CdZnS2 (P3m1): the biaxial strain in the (0001) plane required for a given volume per atom

It was to be found at which biaxial strain in the (0001) plane the volume per atom of CdZnS2 (P3m1) comes to 22.06 Å³, within 0.07 Å³. For this, calculations were run with PBE in the unnamed code. Runs can only be carried out at the following settings: -4.5, -3, -1.5 and 0 %.

At 0 %, the first run gave 23.02 Å³.

So far the value is too high. The next setting, -1.5 %, was picked on the side indicated by the fact that stretching a crystal usually gives it more volume, and it gave 22.57 Å³.

A straight line through the last two results gives about -3.2 % for the target. The nearest available setting is -3 %, which gave 22.11 Å³.

The target of 22.06 Å³ is met within the tolerance, so no further runs were needed.